Search over the biaxial strain in the (110) plane for Na4MgAu (I422), target density 3.02 g/cm³, tolerance 0.01 g/cm³. Method PBEsol, program VASP. Available settings for the runs: -1.5, 0, +1.5 and +3 %. No other values can be run.

Starting at 0 %, the result is 3.15 g/cm³. So far the value is too high. The next run uses +3 %, chosen because stretching a crystal usually lowers its density. It gives 3.02 g/cm³. That meets the target 3.02 g/cm³ within tolerance. Search stopped after two runs.